The aim is to find the biaxial strain in the (10-10) plane at which CdTe (wurtzite) has a density of 5.571 g/cm³, within 0.009 g/cm³. Each run is a PBEsol calculation in CP2K. The search is limited to the settings -1.6, -0.8, 0, +0.8 and +1.6 %, since runs are possible there and nowhere else.

The first setting is -1.6 %, and it gives 5.748 g/cm³. The current result is too high, and stretching a crystal usually lowers its density. The search therefore continues with -0.8 %, which gives 5.703 g/cm³.

A straight line through the last two points crosses the target at about +1.55 %. Of the available settings, +1.6 % is nearest. It gives 5.571 g/cm³. This result is close enough to the target, so no further run is needed.